The aim is to find the thickness of a film with (10-10) faces at which CuI (wurtzite) reaches a minimum direct gap of 1.529 eV, to within 0.020 eV. We use PBE calculations, run in VASP. The settings we can compute are limited to 3.7, 7.4, 11.1 and 14.9 Å.

The starting point is 11.1 Å, with a result of 1.437 eV. We are below the target but do not yet know which way to go, so we also run at 14.9 Å. That gives 1.361 eV. The direction was wrong. A run on the other side at 7.4 Å gives 1.537 eV. That is within the tolerance, so the search stops here.